The question is at which biaxial strain in the (010) plane the volume per atom of MgZn2O3 (Cm) reaches 12.03 Å³, within 0.02 Å³. We answer it with MACE-MPA-0+D3(BJ) calculations in MACE. Only the settings -1, 0, +1 and +2 % can be used here, so any value in between has to be judged from these runs.

We start at +1 %. This gives 12.15 Å³.

At this point the result is too high. It is known that stretching a crystal usually gives it more volume. Following that, the next run uses 0 %, and the value there is 12.04 Å³.

That meets the target within the tolerance, which ends the search after two runs.